The question is which share of Ni replaced by Pt gives Ni2SiGe (P2_1/m) a lattice parameter a of 5.753 Å, to within 0.020 Å. I answered it with PET-OMat-S calculations in UPET. Runs are only available at 0, 25, 50, 75 and 100 %.

I started at 0 % and got 5.348 Å.

Since the starting run used an extreme setting and fell short, everything left lies on one side of it. 25 % is next and gives 5.387 Å.

Not far enough yet. Going further, to 50 %, gives 5.465 Å.

Right direction, but not far enough, so next is 75 %: 5.633 Å.

A straight line through the last two runs reaches the target at about 93 %. The nearest available setting is 100 %, which gives 5.755 Å.

That is within the tolerance, so the search stops here.

Every run above is in the table below, in the order it was made.

| share replaced (%) | a (Å) |
|---|---|
| 0 | 5.348 |
| 25 | 5.387 |
| 50 | 5.465 |
| 75 | 5.633 |
| 100 | 5.755 |